Tuning the in-plane stress of Si2GeO6 (C222) by biaxial strain in the (010) plane

Sought: the biaxial strain in the (010) plane at which Si2GeO6 (C222) has an in-plane stress of 3.6 GPa, within 0.4 GPa. Calculated with PET-MAD-S 1.6 in UPET. Runs are possible only at the following settings: -2, -1, +1 and +2 %.

A first run at +1 % yields 1.9 GPa.

So far the result is too low, and because more stretching needs more tensile stress, the search moves to +2 %: 3.6 GPa. This is within the tolerance. The search is complete after two runs.